Calculations with PBE, performed in VASP, are used to determine the biaxial strain in the (10-10) plane at which Ga3In3As2N4 (P3m1) attains a strain normal to the plane of 0.83 %, to within 0.08 %. The set of settings at which calculations were possible is limited to -1, -0.5, +0.5 and +1 %.

The starting point is +1 %, for which the calculation returns -0.76 %. At this stage the result is too low. It is known that a crystal that is stretched in a plane usually gets thinner across it, and the search therefore moves to -0.5 %. This setting gives 0.39 %. The last two results, joined by a straight line, indicate a setting of about -1.07 %. The next run uses the closest available value, -1 %, and gives 0.79 %. The target is thus reached within the tolerance, and the search ends here.